For Ga3Ir (P4_2/mnm), the thickness of a film with (100) faces is sought at which the density of states near the Fermi level equals 0.479 states/eV per atom to within 0.007 states/eV per atom. The runs were made in the unnamed code with PBEsol. Runs are possible at 6.5, 9.7, 13 and 16.2 Å and at no other settings.

A first run was made at 13 Å, giving 0.385 states/eV per atom. As the value is too low and the direction could not yet be judged, a second run was carried out at 16.2 Å. A value of 0.328 states/eV per atom was obtained.

Since the last step moved away from the target, a run on the other side, at 6.5 Å, was made and gave 0.475 states/eV per atom. The tolerance is met, so the search is ended here.